At which biaxial strain in the (001) plane does the mean nearest-neighbour distance of GaIn3SbAs3 (Pm) reach 2.5751 Å, within 0.0010 Å? Calculations with WC in GPAW answer this. We can compute the crystal only at -2.25, -1.5, -0.75 and 0 %.

We start at -1.5 % and obtain 2.5673 Å.

The current value is too low. It is known that stretching a crystal usually moves its atoms apart, so the search shifts to 0 % and finds 2.5836 Å.

Drawing a straight line through the two latest points puts the target near -0.78 %. At -0.75 %, the nearest setting we can use, the value is 2.5752 Å.

The value falls inside the tolerance around the target, which ends the search after three runs.

The following table collects each calculation from the text, in the sequence in which it ran.

```
strain (%)  mean nearest-neighbour distance (Å)
-1.5                                     2.5673
0                                        2.5836
-0.75                                    2.5752
```